## Finding the strain along [11-20] under uniaxial stress that gives LaCeBr6 (P-6) a chosen transverse strain

What strain along [11-20] under uniaxial stress brings the transverse strain of LaCeBr6 (P-6) to -0.3 %? We accept anything within 0.1 % and find it with PBE calculations in GPAW 26.7.0. The settings we can run are -2, -1, +1 and +2 %, and those are the only ones available to us.

First we try +2 %. The result is -0.5 %.

The value so far is too low. We know that a crystal that is stretched in one direction usually shrinks across it, so the next setting should be on the side this points to. That is +1 %, and it gives -0.2 %.

That is within the tolerance, and the search stops after two runs.

If we interpolate between the runs, we would hit exactly -0.3 % at about +1.33 %.